Goal: find the biaxial strain in the (0001) plane at which Pt3Te2Se3S (P3m1) has a density of 9.79 g/cm³ within 0.01 g/cm³, using PBE+D3(BJ) calculations in GPAW. At settings other than 0, +0.5, +1 and +1.5 %, no runs can be done.

First run: 0 %, giving 9.89 g/cm³. The value so far is too high. Since stretching a crystal usually lowers its density, the next run moves to +0.5 %, which gives 9.86 g/cm³. Following a straight line through the last two runs leads to about +1.67 %. At +1.5 %, nearest to that, the result is 9.79 g/cm³. The target of 9.79 g/cm³ is met within the tolerance, and the search is complete after three runs.